Question: which of 9 crystals of space group R3m has a lattice thermal conductivity at 300 K of 75 W/(m K), within 3 W/(m K)? The lattice thermal conductivity at 300 K is calculated one candidate at a time with PET-MAD-S 1.6 in UPET.

Already available for all candidates is the mean atomic mass:

| candidate | mean atomic mass (u) |
|---|---|
| CuGeAsSe | 72.52 |
| Al7Sb6As | 71.03 |
| ZnCdSeS | 72.21 |
| ScAlN2 | 24.99 |
| Si7Ge | 33.65 |
| Al5As3P2 | 42.16 |
| Ga7Sb6As | 92.40 |
| CuGeAsTe | 84.67 |
| CuGeAsS | 60.79 |

In earlier results for crystals of space group R3m, mean atomic mass and lattice thermal conductivity at 300 K mostly move in opposite directions: a higher mean atomic mass goes with a lower lattice thermal conductivity at 300 K. The next candidate is chosen on that basis. First candidate: Al5As3P2, lattice thermal conductivity at 300 K 56 W/(m K). Below target. Next is ScAlN2, with a lower mean atomic mass of 24.99 u: 75 W/(m K). This crystal matches the target within the tolerance, which ends the search after two runs.